# Finding the biaxial strain in the (110) plane at which Ba2SnPbO6 (Fm-3m) reaches a target in-plane stress

We look for the biaxial strain in the (110) plane at which Ba2SnPbO6 (Fm-3m) has an in-plane stress of 1.8 GPa. A difference of 0.3 GPa is allowed. The runs use CHGNet 0.3.0 in the chgnet package. We can only run the calculation at -1.6, -0.8, +0.8 and +1.6 %. No other settings are available.

The first run, at +1.6 %, gives 2.6 GPa. From physics we know that more stretching needs more tensile stress. The current value is too high, so we move to −0.8 %. The result is −1.4 GPa.

The linear estimate from the last two runs is about +1.12 %. The closest setting we can use is +0.8 %. There the result is 1.3 GPa. No setting meets the target. The target of 1.8 GPa lies between the results for +0.8 % and +1.6 %, which are neighbours. Neither result is within the tolerance. The closest is +0.8 %, with 1.3 GPa. A straight line between the two results reaches 1.8 GPa at about +1.11 %.